Finding the pressure that gives ScBP2 (Amm2) a chosen density

This section determines the pressure that brings the density of ScBP2 (Amm2) to 3.334 g/cm³ within 0.020 g/cm³. The calculations use PBEsol in VASP. Our calculations admit no settings other than 0, 4, 8 and 12 GPa.

A first calculation at 8 GPa returns 3.461 g/cm³. The value so far is too high. Since pressure raises the density, the next run moves to 4 GPa, which gives 3.320 g/cm³.

The value falls within the tolerance, which concludes the search. The runs, interpolated, give 3.334 g/cm³ exactly at about 4.40 GPa.